The aim is to find the biaxial strain in its plane at which Sc2BiSbTe2Se4 (single layer) has an effective electron mass of 0.906 mₑ within 0.005 mₑ, using r2SCAN calculations in VASP. All calculations used structures relaxed beforehand with PBEsol. Runs are available only at -2, -1, +1 and +2 %.

Run 1 at +2 %: 0.203 mₑ. The first result, obtained at the outermost setting, is under the target. All remaining settings therefore lie in one direction, and the next run, with +1 %, gives 0.215 mₑ. The last step went the right way but not far enough, so the next run is at −2 %. It gives 0.903 mₑ. This meets the target of 0.906 mₑ within the allowed deviation. No further runs are needed.